This entry seeks, among 9 crystals of four elements, one with a minimum direct gap of 5.177 eV, within 0.100 eV. The minimum direct gap is calculated for one candidate at a time with PBE in CP2K.

Earlier calculations give the mean nearest-neighbour distance of each candidate, as listed below.

| candidate | structure | mean nearest-neighbour distance (Å) |
|---|---|---|
| Nb2ZnCdO7 | C2 | 1.9174 |
| YBiTeO2 | I4mm | 2.5213 |
| GaInHgTe4 | I-4 | 2.7383 |
| ScGaInN3 | Imm2 | 2.1874 |
| MgHfB2O6 | R-3 | 1.5392 |
| CaLa2TiO6 | P2_1/c | 2.1043 |
| ZnPbTeSe | R3m | 2.6869 |
| LaSc2S4I | P4/mmm | 2.6161 |
| HfTiGe2O8 | Immm | 1.9518 |

Earlier results for crystals of four elements show that those with a larger mean nearest-neighbour distance mostly have a smaller minimum direct gap. This guides the choice among the candidates.

The first candidate is ScGaInN3, with a minimum direct gap of 1.151 eV. Since the result falls short of the target, Nb2ZnCdO7 follows, its mean nearest-neighbour distance being smaller at 1.9174 Å. The result is 3.238 eV. The last two points, taken on a straight line, suggest a mean nearest-neighbour distance of about 1.6665 Å. The best remaining match is MgHfB2O6, with 1.5392 Å, and its result is 5.159 eV. That value meets the target of 5.177 eV, so this crystal is the one looked for.